The question is at which thickness of a hydrogen-capped film with (11-20) faces the electron affinity of Si (P6_3/mmc) equals 3.19 eV, to within 0.03 eV. It is answered by HSE06 calculations carried out in VASP. Structures used in these calculations had been relaxed with LDA. Runs are available only at the following settings: 5.7, 7.6, 9.5 and 11.4 Å.

Starting at 5.7 Å, the result is 2.74 eV.

The first run used a setting at one end of the available range and gave a value below the target. Only settings on one side remain. The next run uses 9.5 Å and gives 3.18 eV. The search is terminated: the tolerance is satisfied after two runs.